Control of the lattice parameter a of Ti2Ta3NbC6 (C2) by pressure

The target is a lattice parameter a of 5.40 Å ± 0.01 Å for Ti2Ta3NbC6 (C2). The required pressure is found from optB88-vdW runs in CP2K. Calculations are available only at 0, 5, 10 and 20 GPa.

The run at 20 GPa returns 5.32 Å.

With the value too low, the next step follows from physics: pressure usually shortens the lattice parameters. Hence 10 GPa, giving 5.38 Å.

A straight line through the last two runs reaches the target at about 6.7 GPa. The nearest available setting, 5 GPa, gives 5.40 Å.

This meets the target of 5.40 Å within tolerance, ending the search after three runs.